The task is to find the strain along [11-20] under uniaxial stress at which Si3N4 (P31c) has a band gap of 4.406 eV, to within 0.010 eV, using calculations with PBE in GPAW. The set of possible settings is fixed: runs can be made at 0, +0.8, +1.6 and +2.4 %, but not at any other value.

As a starting point we take 0 %, and the result is 4.628 eV. Since the first run already sat at an end of the range and came out too high, the search can only move the other way. +1.6 % gives 4.480 eV.

Fitting a straight line through the last two runs, we expect the target at about +2.40 %, so the next run is at +2.4 %, the nearest possible setting. It gives 4.402 eV. This lies within the tolerance of the target, so the search ends here.